### Screening crystals that contain iridium for a target formation energy

There are 14 crystals that contain iridium. We need one with a formation energy of -1.79 eV/atom within 0.08 eV/atom. Each candidate is run separately with PBE+U in VASP 6.6.1.

Earlier calculations give the volume per atom of each candidate:

| candidate | volume per atom (Å³) |
|---|---|
| GdIr9Ge2 (I4_1/amd) | 16.16 |
| Eu2TmGa8Ir3 (Immm) | 19.09 |
| Ba6Mn5IrO18 (P3m1) | 13.53 |
| Eu2Zn2Al9Ir (Cmcm) | 18.54 |
| Na3Gd3IrAs4 (P6_3mc) | 24.01 |
| GdIr2B2 (Fddd) | 14.93 |
| Na3Mn2IrO6 (C2/m) | 11.61 |
| Sr3CoIrO6 (C2/c) | 13.95 |
| GdIr4B4 (P4_2/n) | 13.00 |
| Eu3Ir4Ge16 (I4/mmm) | 20.89 |
| Sr3FeIrO6 (R-3c) | 13.83 |
| La3Gd2Ir2 (C2/c) | 29.54 |
| Gd4IrSn (F-43m) | 27.82 |
| NaCoIrO4 (P4_122) | 11.84 |

Earlier results for crystals that contain iridium show that a larger volume per atom mostly goes with a higher formation energy. This guides the choice. GdIr2B2 is calculated first and gives -0.72 eV/atom. Too high, so we look for a smaller volume per atom. Na3Mn2IrO6 has 11.61 Å³. It gives -1.78 eV/atom. The target was -1.79 eV/atom. This crystal meets it, so the search stops.